This memo records a search for the pressure at which Ge (diamond) reaches a volume per atom of 22.58 Å³, give or take 0.03 Å³. All runs use PBEsol in Quantum ESPRESSO. My runs are limited to 0, 0.5, 1 and 2 GPa.

At 1 GPa the result is 22.48 Å³. Status: the value is too low. From physics, pressure lowers the volume per atom. I therefore ran 0 GPa next, which returned 22.80 Å³. A straight line through the last two runs reaches the target at about 0.69 GPa. The nearest available setting is 0.5 GPa, which gives 22.64 Å³. I have to report that none of the settings fits. 0.5 GPa and 1 GPa are neighbours and bracket 22.58 Å³, but both are outside tolerance. Of the two, 0.5 GPa is closer at 22.64 Å³. A linear estimate between them gives about 0.69 GPa.